## Selection among crystals of space group R3m by density

The task is to find, among 16 crystals of space group R3m, one with a density of 5.145 g/cm³ ± 0.100 g/cm³. The candidates are calculated one after another with Stillinger-Weber in LAMMPS 22 Jul 2025.

The mean atomic mass of each candidate is already known and listed below.

```
candidate	mean atomic mass (u)
ZnHgSeS	94
Cd5Te2Se3	105
Zn5SeS4	53
Zn4CdSe2S3	63
Cd5TeS4	82
Zn3HgSeS3	71
ZnCd7Te4S4	93
Zn5Te2Se3	82
ZnCdTeSe	96
ZnTe	96
Hg5Te2Se3	150
Zn5Cd2S7	55
Zn3SeS2	57
Zn6HgTe7	106
Cd4Hg4Te3Se4S	124
Hg2SeS	128
```

Earlier results for crystals of space group R3m show that those with a higher mean atomic mass mostly have a higher density. This guides the choice of candidates. The calculation for ZnCd7Te4S4, the first candidate, gives a density of 5.487 g/cm³. Since the value exceeds the target, we turn to a crystal with a lower mean atomic mass, Cd5TeS4 (82 u). Its result is 5.133 g/cm³. With a result this close to 5.145 g/cm³, this crystal is the one looked for, and the search is complete.